For GaAlAs2 (P-4m2), we want a lattice thermal conductivity at 300 K of 42.26 W/(m K) (within 0.20 W/(m K)) and ask which biaxial strain in the (110) plane gives it. Calculations with PET-MAD-S 1.6 in UPET were used to find out. The calculations could be done at -1.2, 0, +1.2 and +2.4 % only.

The first run, at +1.2 %, gives 39.77 W/(m K). The value is below the target, but from a single run we do not know in which direction to move. A second run at 0 % gives 40.86 W/(m K). A linear estimate based on the last two runs gives about -1.5 %. We ran -1.2 %, as close to that as possible, and obtained 42.27 W/(m K). This is close enough to 42.26 W/(m K), and we are done after three runs.